We search 12 crystals that contain niobium for a longitudinal speed of sound of 5.65 km/s, allowing 0.08 km/s. One candidate at a time is calculated with r2SCAN in the unnamed code.

From earlier calculations, the candidates have the following volumes per atom:

```
candidate,volume per atom (Å³)
TaNbN2 (P-6m2),10.6
TiNbSi (P3m1),17.4
Nb3Al2WC2 (P3m1),14.2
LuNbSi2O8 (I-4m2),10.8
ZrNbMoC2 (R3m),13.3
NbRu4Mo (C2/m),14.8
ZrNb2MoN4 (P-6m2),10.8
NbWSi4 (C2/m),14.0
HfNbC2 (I4_1/amd),11.8
TiNbAl2 (P4/mmm),16.4
TiNbRuMo (F-43m),15.6
HfNb2WN4 (P-6m2),10.7
```

The choice of candidate rests on a trend from earlier results for crystals that contain niobium. Those with a larger volume per atom mostly show a lower longitudinal speed of sound.

Starting with LuNbSi2O8, the longitudinal speed of sound comes out as 7.91 km/s. The value exceeds the target. A crystal with a larger volume per atom is next, TiNbSi with 17.4 Å³, and it gives 5.67 km/s. The match is within the tolerance, so the search over crystals is complete.